# Finding a target density among crystals that contain magnesium

Among 11 crystals that contain magnesium, I looked for one with a density of 2.941 g/cm³ to within 0.100 g/cm³, running PBE in VASP on one candidate after the other. Here is the mean atomic mass for all candidates, which was known beforehand.

```
candidate         structure  mean atomic mass (u)
Mg3O2                 P-3m1                    21
MgS                   Pm-3n                    28
MgGe2N3                P3m1                    35
MgSi4N               P6/mmm                    25
MgVS3      cubic perovskite                    34
MgZn4Te               P-3m1                    69
Mg2Te3O                P6mm                    75
MgSi4N                P-43m                    25
Mg4O                  Pm-3m                    23
Mg3ZnS4                C2/m                    33
Mg3Cd2Te3          P6_3/mcm                    85
```

The choice follows a trend seen in earlier results for crystals that contain magnesium: those with a higher mean atomic mass mostly have a higher density as well.

1. For MgGe2N3, the first candidate, the result is 4.578 g/cm³.
2. Too high. The next candidate is Mg3O2, whose mean atomic mass is lower at 21 u, and it gives 2.918 g/cm³.

The search ends with Mg3O2, whose value of 2.918 g/cm³ is within tolerance. It took two runs.